# Thickness of a film with (001) faces required for a given work function of TiRuSi (Pnma)

Calculations with PBE, carried out in CP2K 2026.2, are used to find the thickness of a film with (001) faces that brings the work function of TiRuSi (Pnma) to 3.72 eV, within 0.01 eV. Runs exist for 3.6, 7.2, 10.9 and 14.5 Å only.

A first calculation at 10.9 Å returns 3.70 eV. This is too low. A single run does not show which way to go, so a second run is made at 3.6 Å. It gives 3.99 eV. With the target bracketed by 3.6 Å and 10.9 Å, a run at 7.2 Å follows and yields 3.72 eV. With 3.72 eV at 7.2 Å, the 3.72 eV target is reached after three runs.